Calculations with PBEsol in SIESTA 5.4.2 are used to determine the strain along [0001] under uniaxial stress at which the c-axis product of resistivity and mean free path of Cd (hcp) equals 10.757 ×10⁻¹⁶ Ω m², within 0.040 ×10⁻¹⁶ Ω m². It is assumed that runs are possible at -0.8, 0, +0.8 and +1.6 % and at no other settings.

A starting value of 10.532 ×10⁻¹⁶ Ω m² is obtained at 0 %. A value below the target is obtained, and a second point is needed to see the trend. At +0.8 %, the result is 10.785 ×10⁻¹⁶ Ω m². The result agrees with the target within the tolerance, so the search is stopped after two runs.